For Na2HgO2 (I4/mmm), the biaxial strain in the (001) plane is sought that gives a minimum direct gap of 1.91 eV, with a tolerance of 0.01 eV. All runs use r2SCAN in VASP. No setting other than -4.5, -3, -1.5 and 0 % can be used in the runs.

Run 1, at 0 %, gives 2.14 eV. The first run used an end setting of the range and its result was too high, so only settings on one side remain. The next is -1.5 %, which gives 2.06 eV. On a linear estimate the target lies at about -4.3 %. Of the settings available, -4.5 % is nearest. It gives 1.91 eV. This is within the tolerance, and the search ends.